**Target band gap of SiC (zinc blende): scan in thickness of a hydrogen-capped film with (110) faces**

Target: band gap of SiC (zinc blende) equal to 3.2 eV (tolerance 0.1 eV). Varied: thickness of a hydrogen-capped film with (110) faces. Method: GLLB-SC, GPAW 26.7.0. The calculations use structures previously relaxed with PBE. Runs exist for 6.2, 9.2, 12.3 and 15.4 Å only. Other settings are not covered.

At 6.2 Å, the first calculation yields 4.1 eV. The search started at an end of the setting range. That run gave a value above the target, so the remaining candidates all lie on one side of it. 12.3 Å is next and gives 3.2 eV. This value meets the target within the tolerance, and the search is finished after two runs.